Which of 11 crystals of space group P-6m2 has a mean nearest-neighbour distance of 2.52 Å, within 0.02 Å? The mean nearest-neighbour distance was calculated for one candidate at a time with PBE in Quantum ESPRESSO 7.5. For every candidate, the mean atomic mass is known beforehand and given below.

| candidate | mean atomic mass (u) |
|---|---|
| Nb3VN4 | 48.2 |
| Ru7Si4 | 74.5 |
| Ti4InSbC2 | 56.5 |
| BaSrTi2S6 | 51.3 |
| Cu3Pt | 96.4 |
| ZrHfN2 | 74.4 |
| Mg5ZnO6 | 23.6 |
| Pb6TeSe4S | 143.2 |
| CuScO2 | 35.1 |
| TiNb2MoN4 | 48.2 |
| HfTiN2 | 63.6 |

For crystals of space group P-6m2, earlier results indicate that the mean nearest-neighbour distance is mostly larger where the mean atomic mass is higher. The choice of candidates follows this tendency. The first candidate is TiNb2MoN4, whose mean nearest-neighbour distance comes out as 2.17 Å. The next candidate is Cu3Pt, selected for its higher mean atomic mass of 96.4 u, since the previous value was too low. Its result is 2.58 Å. As the result exceeds the target, the search moves to a lower mean atomic mass. The next candidate, Ru7Si4 (74.5 u), yields 2.43 Å. No untried candidate has a mean atomic mass in the range from 74.5 u to 96.4 u, which is where the results so far and the guiding rule place the wanted crystal. The search therefore stops here. The nearest value obtained was 2.58 Å, for Cu3Pt.